### A target formation energy among crystals of three elements

Among 10 crystals of three elements, the search looks for one with a formation energy of −0.9703 eV/atom, within 0.0400 eV/atom. Each candidate is calculated separately with LDA in ABINIT. The following table lists the mean nearest-neighbour distance for each candidate, taken from earlier calculations.

| candidate | structure | mean nearest-neighbour distance (Å) |
|---|---|---|
| NaLi2Sb | Heusler | 2.8793 |
| LiCdBi | half-Heusler | 2.9045 |
| Zr2PC | R-3m | 2.4085 |
| Ni3PtSi8 | Pm-3m | 2.3429 |
| LiBeP | P4/nmm | 2.3021 |
| MgPdBi | half-Heusler | 2.7591 |
| AlCuTe2 | I-42d | 2.5461 |
| AlGaO3 | R3c | 1.8628 |
| MgSiS3 | R-3 | 2.3202 |
| HfTi2C3 | I4/mmm | 2.1229 |

In crystals of three elements, the formation energy is mostly higher when the mean nearest-neighbour distance is larger, as earlier results show. The search uses this trend to pick candidates. The first run, for LiBeP, yields a formation energy of −0.6239 eV/atom. Too high. The next candidate, HfTi2C3, has a smaller mean nearest-neighbour distance of 2.1229 Å and gives −0.9449 eV/atom. The result is close enough to the target, and the search stops at this crystal.